## The volume per atom of CeO2 (fluorite) as we varied the strain along [111] under uniaxial stress

What we set out to find was the strain along [111] under uniaxial stress that brought the volume per atom of CeO2 (fluorite) to 13.196 Å³ within 0.007 Å³, using PBEsol calculations in GPAW. Only the settings -2, -1, 0, +1 and +2 % are admissible for the calculations.

At 0 %, the starting point, the calculation gave 13.156 Å³. At this point the value was too low. We knew that stretching a crystal usually gives it more volume, so we moved to +2 %, which gave 13.236 Å³.

Going by a straight line through the two latest results, the target sat at roughly +1.0 %. The closest setting on offer was +1 %, which came out at 13.194 Å³. That landed within the tolerance, which ended the search.

The runs we described are gathered here in the order in which we carried them out.

```json
[
  {"strain (%)": 0, "volume per atom (Å³)": 13.156},
  {"strain (%)": 2, "volume per atom (Å³)": 13.236},
  {"strain (%)": 1, "volume per atom (Å³)": 13.194}
]
```